# Screening of crystals of space group I4/mcm for a target maximum zone-centre phonon frequency without LO shift

Calculations with SevenNet-l3i5 in SevenNet 0.13.0 are made, candidate by candidate, to find which of 12 crystals of space group I4/mcm reaches a maximum zone-centre phonon frequency without LO shift of 301 cm⁻¹ within 20 cm⁻¹. Values of mean atomic mass, already known, are tabulated for the candidates below.

<table>
<tr><th>candidate</th><th>mean atomic mass (u)</th></tr>
<tr><td>CaMnF4</td><td>28.5</td></tr>
<tr><td>Ba3HfO5</td><td>74.5</td></tr>
<tr><td>Al5Co</td><td>32.3</td></tr>
<tr><td>AlInO3</td><td>38.0</td></tr>
<tr><td>YAlO3</td><td>32.8</td></tr>
<tr><td>InTlTe2</td><td>143.6</td></tr>
<tr><td>LaLuO3</td><td>72.4</td></tr>
<tr><td>Al5Ru</td><td>39.3</td></tr>
<tr><td>InTlS2</td><td>95.8</td></tr>
<tr><td>WAs2</td><td>111.2</td></tr>
<tr><td>Al5Ni</td><td>32.3</td></tr>
<tr><td>NaO3</td><td>17.7</td></tr>
</table>

For crystals of space group I4/mcm, earlier results indicate that the maximum zone-centre phonon frequency without LO shift is mostly lower where the mean atomic mass is higher. Candidates are chosen accordingly. The first candidate is WAs2, with a calculated maximum zone-centre phonon frequency without LO shift of 237 cm⁻¹. As the last value lies below the target, Ba3HfO5, with a lower mean atomic mass of 74.5 u, follows. It yields 749 cm⁻¹. By linear estimate, the target corresponds to a mean atomic mass of about 106.6 u. The next candidate is therefore InTlS2, whose mean atomic mass is 95.8 u. It gives 304 cm⁻¹. The crystal sought is thereby found, and no further candidates are examined.